Selection of a crystal by surface energy from films with (110) faces

Target: a surface energy of 0.62 J/m², within 0.07 J/m². Candidates: 16 films with (110) faces. Method: r2SCAN in VASP, one candidate per run.

Known values of the mean nearest-neighbour distance, from previous calculations, for all candidates:

| candidate | crystal structure | film | mean nearest-neighbour distance (Å) |
|---|---|---|---|
| HgS(110) | zinc blende | 12.5 Å | 2.50 |
| MgTaN2(110) | P4/mmm | 8.7 Å | 2.11 |
| PdSn4(110) | Ccce | 8.4 Å | 2.71 |
| HfSnS4(110) | Imma | 7.8 Å | 2.44 |
| Hf2Ni3Si4(110) | Cmce | 7.2 Å | 2.36 |
| MgTe2(110) | Pa-3 | 9.9 Å | 2.81 |
| TaNO(110) | P2_1/c | 10.5 Å | 1.99 |
| Al2CoNi(110) | P4/mmm | 4.0 Å | 2.45 |
| VWGe4(110) | C2/m | 9.1 Å | 2.61 |
| InAs(110) | zinc blende | 10.7 Å | 2.63 |
| Al2Pt(110) | antifluorite | 8.3 Å | 2.49 |
| In2Au(110) | antifluorite | 11.6 Å | 2.83 |
| HfSiO4(110) | I4_1/amd | 4.6 Å | 1.72 |
| HgTe(110) | zinc blende | 11.5 Å | 2.80 |
| LiIn(110) | CsCl type | 4.7 Å | 2.98 |
| HfSnO4(110) | I4_1md | 9.6 Å | 2.01 |

The search is guided by earlier results for films with (110) faces, in which a larger mean nearest-neighbour distance mostly came with a lower surface energy.

For HfSiO4(110), the first candidate, the surface energy is 1.53 J/m². Above target, so the next candidate is MgTaN2(110), with a larger mean nearest-neighbour distance of 2.11 Å. It gives 1.35 J/m². The result exceeds the target. Next comes Al2Pt(110), whose mean nearest-neighbour distance is larger at 2.49 Å. Result: 1.48 J/m². The result for Al2Pt(110) moved away from the target, against the rule of thumb. The mean nearest-neighbour distance alone does not decide the outcome. The search continues. Since the value is above the target, the search moves to a larger mean nearest-neighbour distance. LiIn(110), at 2.98 Å, yields 0.45 J/m². A straight line through the two latest results gives a mean nearest-neighbour distance of about 2.90 Å. In2Au(110) comes nearest with 2.83 Å, and its result is 0.67 J/m². The crystal meets the criterion, so no further candidate is needed. Total: five runs.